**Tuning the in-plane stress of InCuO2 (R-3m) by biaxial strain in the (0001) plane**

This search concerned the biaxial strain in the (0001) plane needed for InCuO2 (R-3m) to reach an in-plane stress of 1.42 GPa, within 0.40 GPa. The in-plane stress was calculated with PBE, using VASP 6.6.1. The calculations were restricted to the settings -2, -1, +1 and +2 %, and no other values were accessible.

At -1 %, the first run gave -1.81 GPa. At this stage the result was too low. It is known that more stretching needs more tensile stress, so the search moved to +2 %. There the value was 3.23 GPa. Drawing a straight line through the last two results placed the target near +0.9 %. The closest setting available was +1 %, and it gave 1.68 GPa. The result lay within the tolerance of the target, so the search for 1.42 GPa was complete after three runs.